### Determination of the pressure at which TiC (rock salt) attains a prescribed maximum zone-centre phonon frequency without LO shift

The task is to find the pressure at which the maximum zone-centre phonon frequency without LO shift of TiC (rock salt) reaches 553.29 cm⁻¹, within 2.00 cm⁻¹. This is answered by calculations with PBEsol in Quantum ESPRESSO. Calculations can be carried out only at the following settings: 0, 3, 6 and 9 GPa.

A first run is made at 0 GPa. It gives 541.60 cm⁻¹. The first run, at the extreme setting, gave a value that was too low, which leaves only one direction open. The run at 6 GPa comes next and yields 563.05 cm⁻¹. Taking the last two runs and assuming a straight line, the target is expected near 3.3 GPa. The nearest possible setting is 3 GPa, and it gives 552.61 cm⁻¹. This result is acceptable within the tolerance, which ends the search.